The aim of this search is to find the biaxial strain in the (110) plane at which the in-plane stress of Mn6PtRuN2 (P4/mmm) reaches 1.3 GPa, within 0.2 GPa. Each run is a SevenNet-0 calculation in SevenNet. The set of settings for which runs can be carried out is fixed to -2, -1, +1 and +2 %.

A first run is made at -2 %. It gives -2.0 GPa. So far the value is too low. It is known that more stretching needs more tensile stress, and this points to -1 % as the next setting. The run there returns -0.9 GPa. A linear estimate from the last two results places the target near +1.0 %. The next run is therefore at +1 %, the closest setting available, and it gives 1.2 GPa. This value matches 1.3 GPa within the tolerance, which ends the search.

All of the runs from the steps above are collected here in the order they were carried out.

| strain (%) | in-plane stress (GPa) |
|---|---|
| -2 | -2.0 |
| -1 | -0.9 |
| 1 | 1.2 |